**Maximum zone-centre phonon frequency without LO shift of Ta2Si (I4/mcm) as a function of biaxial strain in the (100) plane**

The aim is to find the biaxial strain in the (100) plane at which the maximum zone-centre phonon frequency without LO shift of Ta2Si (I4/mcm) reaches 448.2 cm⁻¹, within 3.0 cm⁻¹. This is determined by calculations with LDA in the unnamed code. Runs are restricted to the settings -1, 0, +1 and +2 %.

Starting at 0 %, the calculation gives 441.3 cm⁻¹.

This value is too low, and a single run does not show which way to go. A second run is therefore made at −1 %, giving 457.5 cm⁻¹. No available setting met the tolerance. The target of 448.2 cm⁻¹ lies between the results for the neighbouring settings −1 % and 0 %, but neither falls within the tolerance. The closer of the two is 0 %, with 441.3 cm⁻¹. Linear interpolation between the two results places the target at about −0.4 %.